# Picking one of the crystals that contain scandium by its elastic constant C11

The task is to find, among 8 crystals that contain scandium, a crystal with an elastic constant C11 of 481.86 GPa give or take 10.00 GPa. We work through the candidates one by one, using PET-OMat-S in UPET 0.3.1.

Here are the values of volume per atom for the candidates, known from earlier calculations.

```json
[
  {"candidate": "ScAl2N3 (I-4m2)", "volume per atom (Å³)": 11.91},
  {"candidate": "KLi6Sc (R-3m)", "volume per atom (Å³)": 27.67},
  {"candidate": "ScReC2 (P6_3/mmc)", "volume per atom (Å³)": 10.85},
  {"candidate": "Li6LaSc (R-3m)", "volume per atom (Å³)": 22.92},
  {"candidate": "Ba2ScNbO6 (P4/mmm)", "volume per atom (Å³)": 14.52},
  {"candidate": "ScAl3C3 (P-6m2)", "volume per atom (Å³)": 13.63},
  {"candidate": "Y3Sc2GaN6 (P3m1)", "volume per atom (Å³)": 12.81},
  {"candidate": "ScAlCl6 (R-3)", "volume per atom (Å³)": 23.31}
]
```

We can use what earlier results tell us about crystals that contain scandium. In these, the ones with a larger volume per atom mostly have a lower elastic constant C11, and this steers the search. Starting with ScAlCl6, we find an elastic constant C11 of 50.43 GPa. The value lies below the target, so we turn to ScReC2, whose volume per atom of 10.85 Å³ is smaller. It comes out at 484.19 GPa. ScReC2 meets the target with 484.19 GPa, after two runs.